This search finds the strain along [010] under uniaxial stress for which the minimum direct gap of BaTiO3 (Amm2) equals 3.095 eV within 0.010 eV. Calculations: PBE, FLEUR. The available settings are 0, +1, +2 and +3 %. No other settings can be run.

Starting at 0 % yields 2.908 eV.

After a first run at the end of the range that came out too low, only one direction is left. +2 % gives 3.090 eV.

The result meets the tolerance. We stop here.